This search looks for the pressure that brings the mean nearest-neighbour distance of CoPt3Si3Ge (Pm) to 2.3919 Å. A deviation of up to 0.0010 Å is accepted. All runs use MACE-MPA-0 in MACE 0.3.16. Runs were possible only at the settings 0, 2, 4 and 8 GPa.

The starting point is 0 GPa. It gives 2.4023 Å.

The result so far is too high. It is known that pressure usually brings the atoms closer together. The next run therefore uses 4 GPa. It gives 2.3919 Å.

This is close enough to the target value of 2.3919 Å. The search therefore ends.